Sought here is the pressure at which GeBi2Te2Se2 (I-4m2) attains a density of 7.787 g/cm³, within 0.050 g/cm³, as calculated with PET-OMat-S in UPET. At present, runs can be set up at 0, 2, 4 and 8 GPa only.

With the first setting, 0 GPa, the value is 6.780 g/cm³. It is known that pressure raises the density. As the current value is too low, the next setting is 4 GPa, and it gives 7.338 g/cm³. According to a straight line through the last two runs, about 7.2 GPa should meet the target. The run at 8 GPa, the closest setting, gives 7.754 g/cm³. Since the result falls within the tolerance of the target, the search ends.